Tuning the minimum direct gap of Zn2AlGa3O8 (R-3m) through the biaxial strain in the (0001) plane

We search for the biaxial strain in the (0001) plane that gives Zn2AlGa3O8 (R-3m) a minimum direct gap of 5.203 eV within 0.020 eV. The minimum direct gap is calculated with PBE0@PBE in GPAW. The geometries used here come from an earlier relaxation with PBEsol. Only the settings -0.75, 0, +0.75 and +1.5 % are available for calculation.

The search starts at 0 %, which gives 5.495 eV. The value is too high. The direction is not yet known, so a further run is made at −0.75 %. It yields 5.585 eV. The value moved further from the target. The next run is therefore at +0.75 %, on the other side. It yields 5.348 eV. A straight line through the last two runs reaches the target at about +1.67 %. The nearest available setting is +1.5 %, which gives 5.197 eV. This result matches the target of 5.203 eV within the tolerance. The search ends here, after four runs.